# Which of the crystals of three elements has the wanted band gap

The task: among 10 crystals of three elements, find one with a band gap of 1.0 eV, within 0.1 eV. Each candidate is calculated in turn with r2SCAN in Quantum ESPRESSO. The structures were relaxed beforehand with PBEsol, a different method. Each candidate comes with a known mean atomic mass:

\begin{tabular}{lrr}
\hline
candidate & structure & mean atomic mass (u) \\
\hline
MnFeNi6 & P4/mmm & 57.9 \\
NiPtIr2 & P3m1 & 159.6 \\
CaZnO2 & P4/mmm & 34.4 \\
ZrTaC2 & P3m1 & 74.0 \\
LiNbO2 & P6\_3/mmc & 33.0 \\
Hf2SN2 & P6\_3/mmc & 83.4 \\
NaHO & P2\_1/m & 13.3 \\
Zr3TiS8 & I-42m & 48.2 \\
Li2ScTa & Pmm2 & 59.9 \\
CdCO3 & R-3c & 34.5 \\
\hline
\end{tabular}

Earlier results for crystals of three elements show a trend. Those with a higher mean atomic mass mostly have a smaller band gap. This guides the choice.

We start with Li2ScTa. The result is 0.0 eV. This falls short. A lower mean atomic mass should help, so LiNbO2 is tried. Its mean atomic mass is 33.0 u, its result 1.9 eV. Next comes a linear estimate: a mean atomic mass of about 45.7 u. That points to Zr3TiS8, whose mean atomic mass is 48.2 u. It gives 0.9 eV. This is within the tolerance. It is the crystal we were looking for.